At which pressure does the lattice parameter c of Ba2SrO3 (P-3m1) reach 9.367 Å, within 0.007 Å? Calculations with PBE in VASP are used to find out. The accessible settings are limited to 0, 1, 2, 3 and 4 GPa.

Starting at 3 GPa, the calculation returns 9.400 Å.

It is established that pressure usually shortens the lattice parameters. With the value so far too high, the search continues at 4 GPa. The result is 9.366 Å. This is within the tolerance, and the search ends.